## Finding the right strain along [001] under uniaxial stress for a chosen effective electron mass in RuO4 (C2/c)

We look for the strain along [001] under uniaxial stress that gives RuO4 (C2/c) an effective electron mass of 2.380 mₑ, within 0.008 mₑ. Each run is a rev-vdW-DF2 calculation in VASP. Runs were possible at a fixed set of settings only. These were -1.6, -0.8, 0, +0.8 and +1.6 %.

The search begins at +1.6 %, with a result of 2.540 mₑ.

The first run sat at one end of the range of settings, and its value was too high. That leaves only settings on one side. The next run uses 0 %. It gives 2.443 mₑ.

A linear estimate from the last two results points to about -1.04 %. We run the closest setting, -0.8 %, and get 2.410 mₑ.

Draw a straight line through the last two points. It reaches the target near -1.53 %. At -1.6 %, the nearest option, the result is 2.381 mₑ.

That meets the target of 2.380 mₑ, so the search is over.